### Picking out a crystal with the right effective electron mass from crystals that contain zinc

The task is to pick, from 14 crystals that contain zinc, a crystal whose effective electron mass is 0.249 mₑ, give or take 0.010 mₑ. Each candidate is calculated in turn with PBE, using VASP. For each candidate, the band gap is already known from earlier calculations. The table that follows lists them.

```
candidate,band gap (eV)
ZnBeCdS3 (P3m1),1.75
Zn5TeSe3S (Imm2),0.95
Zn4Te2SeS (Pmm2),0.87
ZnCd5Se5S (Cm),0.59
CaZn3Te4 (Amm2),1.08
Zn4GaInO7 (P6_3/mmc),0.95
Mg3ZnSe4 (P-43m),2.08
ZnGa4HgS8 (C2),1.64
MgZn2SiO5 (P4/nmm),1.91
ZnSe (P6_3mc),1.15
ZnPbS2 (P3m1),0.93
MgZr4ZnO10 (Amm2),4.25
Zn4CdSe4S (Imm2),1.09
MgZnSnO4 (Pmma),1.25
```

Let us use what is already known about crystals that contain zinc. For these crystals, earlier results show that a larger band gap mostly comes with a larger effective electron mass, and this helps us decide which candidate to try.

Our first choice is MgZr4ZnO10, and the calculation gives 1.769 mₑ.

Since the value exceeds the target, the next candidate should have a smaller band gap. The calculation for CaZn3Te4, whose band gap is 1.08 eV, gives 0.116 mₑ.

A linear estimate from the last two results suggests a band gap of about 1.34 eV. Among the crystals still left, MgZnSnO4 is nearest, at 1.25 eV. Its result is 0.244 mₑ.

This time the result is 0.244 mₑ for MgZnSnO4, and that meets the target. In total we needed three runs.